Calculations with r2SCAN in VASP are used to find the pressure at which TiVMoN3 (Imm2) has a volume per atom of 9.378 Å³, within 0.010 Å³. The workflow accepts 0, 3, 6 and 9 GPa as settings and no others.

The first run, at 0 GPa, gives 9.463 Å³. The current value is too high. Since pressure lowers the volume per atom, the next run uses 3 GPa, which gives 9.374 Å³. This is within the tolerance of the target, and the search ends after two runs. Between the runs, interpolation gives about 2.87 GPa for exactly 9.378 Å³.